At what pressure does the volume per atom of Cr2Al (I4/mmm) come to 12.154 Å³, within 0.020 Å³? To answer this, we carried out PBEsol calculations with the unnamed code. The setting can take only the values 0, 2, 4 and 6 GPa, and no other values were available for the calculations.

At 0 GPa, the first calculation yields 12.205 Å³. At this point the value is too high. It is known that pressure lowers the volume per atom. Following this, we chose 2 GPa, which gives 12.084 Å³. The target of 12.154 Å³ lies between the results for the neighbouring settings 0 GPa and 2 GPa, but neither result is within the tolerance. The closest is 0 GPa, with 12.205 Å³. A straight line between the two results reaches the target at about 0.8 GPa.